# A search among crystals that contain zinc for a given mean nearest-neighbour distance

Target: a mean nearest-neighbour distance of 2.6704 Å, within 0.0200 Å. Candidates: 11 crystals that contain zinc. Method: PBE+D3(BJ)+U in VASP, one candidate per run. We already know the mean atomic mass of all candidates. The table shows it.

```
candidate      structure  mean atomic mass (u)
Zn4Se3S            P-43m                    66
MgZn3Cd2Se6         P31m                    77
ZnSiN2            Pna2_1                    30
Mg2Zn3CdSe3S3       P31m                    58
ZnSnO2              P4mm                    54
ZnHgS2               R3m                    83
ZnCdSe2             P3m1                    84
ZnCdSeS             P3m1                    72
MgZn3Cd2Se3S3       P31m                    65
MgZn2CdS4           P3m1                    49
HgZnTe2              R3m                   130
```

Among crystals that contain zinc, those with a higher mean atomic mass mostly have a larger mean nearest-neighbour distance, according to earlier results. The search uses this trend.

The first candidate is ZnSnO2. Its mean nearest-neighbour distance comes out at 2.0465 Å. Since this is too low, a crystal with a higher mean atomic mass is taken next: HgZnTe2, with a mean atomic mass of 130 u, which gives 2.6829 Å. The result is close enough to 2.6704 Å, so this is the crystal looked for.